# Finding the biaxial strain in the (0001) plane that gives LuYO3 (P3m1) a target volume per atom

We search for the biaxial strain in the (0001) plane at which the volume per atom of LuYO3 (P3m1) reaches 13.54 Å³ within 0.02 Å³, computing each run with PBE in CP2K. Runs are possible only at 0, +1.2, +2.4 and +3.6 %, and the search therefore stays within this set.

We begin with a run at 0 %. It gives 13.39 Å³. The current value is too low. Since stretching a crystal usually gives it more volume, the search moves to +2.4 %, which gives 13.68 Å³. A straight line through the two latest runs points to about +1.2 %. The closest available setting, +1.2 %, returns 13.54 Å³. With this result inside the tolerance around the target of 13.54 Å³, the search concludes after three runs.